My question here is simple: what biaxial strain in the (11-20) plane brings the mean nearest-neighbour distance of InAs (wurtzite) to 2.628 Å, give or take 0.002 Å? To find out, I ran LDA calculations in VASP. The settings available to me were limited to -2.4, -1.2, 0, +1.2 and +2.4 %.

My first run, at 0 %, gives 2.612 Å.

So far the value was too low. It is well established that stretching a crystal usually moves its atoms apart, so the next setting to try was +2.4 %, and it gave 2.629 Å.

This falls within the tolerance, and I stopped there.